### A crystal with a chosen electron affinity among films with (110) faces

The task is to find which of 12 films with (110) faces has an electron affinity of 1.43 eV, to within 0.10 eV. We work through the candidates one by one. The calculations use r2SCAN in VASP. The structures used here come from an earlier relaxation with PBEsol.

The following table gives the band gap of every candidate, taken from earlier calculations.

| candidate | crystal structure | film | band gap (eV) |
|---|---|---|---|
| GaSb(110) | zinc blende | 8.6 Å | 0.7 |
| La2YCu3O6(110) | C2/m | 10.8 Å | 2.6 |
| In2SbAs(110) | – | 9 Å, As at the surface | 0.9 |
| PbSe(110) | rock salt | 10.8 Å | 0.2 |
| LiGaS2(110) | Pna2_1 | 10.1 Å | 2.3 |
| CdGeP2(110) | I-42d | 10.1 Å | 1.1 |
| Ba2PtH6(110) | Cmce | 8.2 Å | 2.3 |
| PbSnS2(110) | P4/mmm | 8.7 Å | 0.3 |
| SnSeS(110) | I4_1md | 5.3 Å | 1.1 |
| CaTe(110) | – | 9 Å, Ca at the surface | 2.0 |
| C(110) | diamond | 3.8 Å, H-capped | 3.2 |
| ZrGeTe4(110) | Cmc2_1 | 11.5 Å | 0.7 |

The choice was guided by earlier results for films with (110) faces. In that group, those with a larger band gap mostly have a smaller electron affinity.

We start with PbSe(110). The result is 4.26 eV.

That value is too high. We move to a larger band gap and take LiGaS2(110), whose band gap is 2.3 eV. The result is 3.20 eV.

This is too high. So we pick a crystal with a larger band gap: C(110), with 3.2 eV. It gives 0.73 eV.

We draw a straight line through the last two results. It meets the target at a band gap of about 2.9 eV. The nearest remaining crystal is La2YCu3O6(110) (2.6 eV). Its result is 1.34 eV.

This is within the tolerance. So this crystal is the one, found after four runs.